### Volume per atom of IrSn (NiAs type) as a function of strain along [1-100] under uniaxial stress

At what strain along [1-100] under uniaxial stress does IrSn (NiAs type) have a volume per atom of 20.55 Å³, within 0.01 Å³? Calculations with PBE in CP2K 2026.2 answer this. Calculations are available only at the following settings: 0, +1.5, +3 and +4.5 %.

Starting at 0 % yields 20.30 Å³.
It is known that stretching a crystal usually gives it more volume. With the current value too low, the next run uses +1.5 % and yields 20.39 Å³.
A straight line through the last two runs reaches the target at about +4.2 %. The nearest available setting is +4.5 %, which gives 20.55 Å³.
The search is complete after three runs, since the result lies within the tolerance.

Listed in order of execution, the runs are as follows.

| strain (%) | volume per atom (Å³) |
|---|---|
| 0 | 20.30 |
| 1.5 | 20.39 |
| 4.5 | 20.55 |